## Setting the transverse strain of Fe3CoNiPd (Amm2) through the strain along [001] under uniaxial stress

We determine the strain along [001] under uniaxial stress for which the transverse strain of Fe3CoNiPd (Amm2) comes to 0.501 %, within 0.060 %, by a sequence of calculations with MACE-MPA-0 in MACE 0.3.16. At settings other than -1.5, -0.75, +0.75 and +1.5 %, no runs could be done.

Starting at +1.5 %, one obtains -0.546 %. The current result is too low, and a crystal that is stretched in one direction usually shrinks across it. This fixes the side on which the next setting is chosen. At -0.75 % the calculation gives 0.300 %. By a linear estimate based on the last two runs, the target lies at about -1.28 %. The next run is therefore at -1.5 %, with the result 0.613 %. Between the adjacent settings -1.5 % and -0.75 % the result passes the target of 0.501 % without either value lying within the tolerance. The nearest result is that of -1.5 %, 0.613 %. Interpolating linearly, the target would be reached at about -1.23 %.